Identification of a crystal with a specified band gap among crystals of space group C2

Among 12 crystals of space group C2, a crystal is sought whose band gap is 3.878 eV, to within 0.100 eV. For this purpose the band gap is calculated candidate by candidate with PBE using GPAW.

For all candidates the mean atomic mass is known in advance. The values are given in the following table.

\begin{tabular}{lr}
\hline
candidate & mean atomic mass (u) \\
\hline
CsCrP2Te7 & 103.6 \\
ZrTiSi3Ge & 49.3 \\
ZrTiGe4O12 & 34.5 \\
Al8NiCu3 & 38.8 \\
AlIn4Sb2As3 & 95.5 \\
Ga2Ag2TeS3 & 72.4 \\
KNaGeAs2 & 56.9 \\
PdPt5Si3 & 129.6 \\
K2FeCoSe4 & 63.6 \\
Al3BiAs2O12 & 35.1 \\
TiSi2CO8 & 20.3 \\
SnO2 & 50.2 \\
\hline
\end{tabular}

The choice is guided by a trend seen in earlier results for crystals of space group C2: among them, a higher mean atomic mass mostly goes with a smaller band gap.

As the first candidate, ZrTiGe4O12 is taken. Its band gap comes out as 3.266 eV. A crystal with a lower mean atomic mass is needed because the last value is too low. The choice falls on TiSi2CO8 (mean atomic mass 20.3 u), which gives 3.841 eV. This crystal is therefore the one that was sought, and the search ends.